**Tuning the band gap of Si4SnC5 (P3m1) through the biaxial strain in the (11-20) plane**

At which biaxial strain in the (11-20) plane does the band gap of Si4SnC5 (P3m1) reach 0.570 eV, within 0.006 eV? Calculations with PBE in the unnamed code are used to find out. Only the settings 0, +0.5, +1 and +1.5 % can be computed.

The first run, at 0 %, gives 0.648 eV. A value too high at the extreme setting leaves settings on one side only. Of these, +1 % comes next. Its result is 0.570 eV. With the target at 0.570 eV, the result falls within the tolerance. The search therefore stops.